The question here is at which share of Br replaced by I the lattice parameter c of CsPbBr3 (Pnma) reaches 17.780 Å, within 0.050 Å. We answer it with r2SCAN calculations in VASP 6.6.1. You can choose from 0, 33.3, 50, 75 and 100 %. Other settings cannot be run.

At 33.3 %, the first calculation comes out at 17.424 Å. We are below the target, but one run does not give us a slope. At 50 %, the next run gives 17.518 Å. Drawing a straight line through the last two points puts the target near 97 %. We run at 100 %, the closest setting we can use, and get 18.027 Å. From the last two runs, a linear estimate lands at about 76 %. The closest setting we have is 75 %. There the value is 17.757 Å. Since the value is within the tolerance, the workflow stops at this point.